## Search for a specified band gap among crystals that contain zinc

Which of 11 crystals that contain zinc has a band gap of 0.8 eV, to within 0.1 eV? To answer this, the band gap is calculated for individual candidates in turn, using TPSS in VASP 6.6.1. Structural relaxation was carried out in advance with PBE, not with the method used for the values reported here.

The table below lists the known mean atomic mass for each candidate.

| candidate | mean atomic mass (u) |
|---|---|
| HfZn2SnO6 (R3) | 52.4 |
| ZnSnTe2 (R-3m) | 109.8 |
| La2Zr3ZnO10 (I-4m2) | 48.6 |
| ZnS (R3m) | 48.7 |
| ZnCoO2 (P3m1) | 39.1 |
| ZnAl3Pt12 (P4/mmm) | 155.5 |
| ZnCd2Se3 (I-4m2) | 87.9 |
| MgZn2Cd2Te5 (C2/m) | 101.8 |
| Zn3Cu5Au4 (P321) | 108.5 |
| ZnCr2Se4 (spinel) | 69.3 |
| Zn2SeS (P-4m2) | 60.4 |

For crystals that contain zinc, earlier results indicate that the band gap is mostly smaller where the mean atomic mass is higher. This trend is used to select the next candidate.

Starting with Zn3Cu5Au4, the calculation yields a band gap of 0.0 eV.

With the result too low, a candidate with a lower mean atomic mass is selected, namely ZnCd2Se3 at 87.9 u. It yields 0.8 eV.

This crystal meets the target of 0.8 eV within the tolerance and is the one sought.